**Worked solution: matching the minimum direct gap of Sc4InN5 (R-3m) by choice of biaxial strain in the (0001) plane**

I search for the biaxial strain in the (0001) plane at which the minimum direct gap of Sc4InN5 (R-3m) comes to 1.39 eV, accepting a deviation of 0.01 eV. Each run is a PBE calculation in Quantum ESPRESSO. Runs are only possible at -1.6, -0.8, 0, +0.8 and +1.6 %.

I start at 0 %, which gives 1.43 eV. Since the result is too high and a single run shows no direction, I add a run at +1.6 %. It yields 1.53 eV.

I draw a straight line through the last two results. It meets the target near -0.64 %, so I run at -0.8 %, the closest setting, and get 1.37 eV. Since -0.8 % and 0 % are adjacent settings whose results straddle the target of 1.39 eV, and both fall outside the tolerance, no setting succeeds. I report -0.8 % as the closest, with 1.37 eV, and an interpolated estimate of about -0.53 %.

The table below lists every run I made, in the order I made them.

```
strain (%)  minimum direct gap (eV)
0                              1.43
1.6                            1.53
-0.8                           1.37
```